### Crystals that contain tellurium screened for a prescribed band gap

This section describes a search among 12 crystals that contain tellurium for a band gap of 2.46 eV, with a tolerance of 0.10 eV. Calculations are performed with HISS in the unnamed plane-wave code, one candidate at a time. The geometries are those obtained from an earlier relaxation with r2SCAN.

The following table gives the known mean atomic mass of every candidate.

```json
[
  {"candidate": "BaNa2SiTe4", "structure": "I-42m", "mean atomic mass (u)": 90.2},
  {"candidate": "ZnCdTe2", "structure": "P3m1", "mean atomic mass (u)": 108.2},
  {"candidate": "Zn4Te3Se", "structure": "P-4m2", "mean atomic mass (u)": 90.4},
  {"candidate": "Cd3Te2Se", "structure": "Imm2", "mean atomic mass (u)": 111.9},
  {"candidate": "Mg3ZnTe4", "structure": "P-43m", "mean atomic mass (u)": 81.1},
  {"candidate": "HgSnPb2Te4", "structure": "P2/m", "mean atomic mass (u)": 155.5},
  {"candidate": "Cu3SbTe4", "structure": "I-42m", "mean atomic mass (u)": 102.8},
  {"candidate": "PbTe", "structure": "NiAs type", "mean atomic mass (u)": 167.4},
  {"candidate": "Pt4GeTe5", "structure": "R-3m", "mean atomic mass (u)": 149.1},
  {"candidate": "InTe", "structure": "I4/mcm", "mean atomic mass (u)": 121.2},
  {"candidate": "Mg4Te3Se", "structure": "P-4m2", "mean atomic mass (u)": 69.9},
  {"candidate": "La2BiTe", "structure": "I4_1/amd", "mean atomic mass (u)": 153.6}
]
```

The choice of candidates is guided by earlier results for crystals that contain tellurium, in which a higher mean atomic mass mostly goes with a smaller band gap. As the first candidate, ZnCdTe2 is calculated, and its band gap comes out as 2.00 eV. The last result falls short of the target. A candidate with a lower mean atomic mass is therefore calculated: Zn4Te3Se (90.4 u), which yields 2.46 eV. The target is met by Zn4Te3Se, with a value of 2.46 eV. The search required two runs.